We search for the share of In replaced by Cd that brings the lattice parameter c of SrAl2InSb (P3m1) to 8.24 Å. The tolerance is 0.02 Å. All runs use PBEsol in Quantum ESPRESSO 7.5. Calculations can be done for 0, 33.3, 66.7 and 100 % and for no other setting.

The search begins with a run at 33.3 %, which gives 7.94 Å. This is too low. One run does not show which way to go. A second run at 66.7 % gives 8.07 Å.

That step helped, but not enough. We go on to 100 %. There the value is 8.24 Å. This is within the tolerance of the target, 8.24 Å. The search ends here, after three runs.

Here are the runs described above, listed in the order made.

| share replaced (%) | c (Å) |
|---|---|
| 33.3 | 7.94 |
| 66.7 | 8.07 |
| 100 | 8.24 |